The density was to come to 5.894 g/cm³, within 0.100 g/cm³, for one of 14 crystals of space group P-43m. The candidates were calculated singly with PBEsol+D3(BJ) in SIESTA. Each candidate's mean atomic mass, known beforehand, is given in the table below.

```
candidate  mean atomic mass (u)
Na5Li3Te4                  53.8
Zn3CdTe4                  102.4
Al3GaP4                    34.3
Zn4Te3Se                   90.4
Na7LiO4                    19.3
Cs4SeS4                    82.1
Na5Li3O4                   16.6
Li3SbO4                    25.8
MgZn3O4                    35.6
MgCd3S4                    61.2
Si3SnC4                    31.4
ZnCd3Te4                  114.1
GaAl3As4                   56.3
GaIn3P4                    67.3
```

The candidates were ordered using earlier results for crystals of space group P-43m: in those, a higher mean atomic mass mostly meant a higher density.

The search began with MgCd3S4, which gave 4.260 g/cm³. The result was too low. Next came Zn3CdTe4, with a higher mean atomic mass of 102.4 u, which gave 5.844 g/cm³. This crystal met the target within the tolerance, so the search ended here.